We looked for the biaxial strain in the (11-20) plane that brings the minimum direct gap of Y2O3 (P-3m1) to 4.50 eV, with a tolerance of 0.03 eV, using PBE+SOC in FLEUR. We did not relax the structures in this step. They had already been relaxed with PBEsol. The calculations could be done at 0, +1, +2 and +3 % only.

The run at 0 % comes out at 4.68 eV. The value from the first run, at the extreme setting, was too high. With only one direction left to go, we moved on to +2 %. This run gave 4.44 eV.

With the target between the values at 0 % and +2 %, the obvious next step is +1 %, which lies in between: 4.58 eV. In the end no setting worked. The settings +1 % and +2 % are neighbours, and 4.50 eV falls between their results, yet both miss the tolerance. The nearest is +2 %, giving 4.44 eV, and a linear interpolation puts the target at roughly +1.6 %.

All of the runs described so far are summarised in the table below, in the order in which they were made.

| strain (%) | minimum direct gap (eV) |
|---|---|
| 0 | 4.68 |
| 2 | 4.44 |
| 1 | 4.58 |